Among 12 crystals that contain bromine, I searched for one with an electronic permittivity of 2.758, to within 0.040, calculating candidates one by one with PBE in Quantum ESPRESSO. Earlier calculations give the following band gap for the candidates:

| candidate | structure | band gap (eV) |
|---|---|---|
| Na4Br3Cl | Pm-3m | 4.2 |
| Cs4PbBr6 | R-3c | 3.9 |
| Cs3BrCl2 | Immm | 4.5 |
| Na2BrCl | P4/mmm | 4.4 |
| NaBr | rock salt | 4.1 |
| Li2BrCl | P4/mmm | 5.5 |
| CsTlHBr | P4mm | 1.8 |
| K2IBr | P4/mmm | 3.1 |
| Cs2TeBr6 | Fm-3m | 2.2 |
| Rb2TeBr6 | Fm-3m | 2.1 |
| KBrO3 | R3m | 3.8 |
| CsCdBr3 | P6_3/mmc | 2.9 |

The choice is guided by earlier results for crystals that contain bromine, where a larger band gap has mostly come with a lower electronic permittivity.

My first calculation is for Cs3BrCl2. The result is 2.416.

Too low, so I move to a smaller band gap and pick KBrO3 (3.8 eV). The result is 2.740.

The result is close enough to 2.758, which makes this the crystal I was after.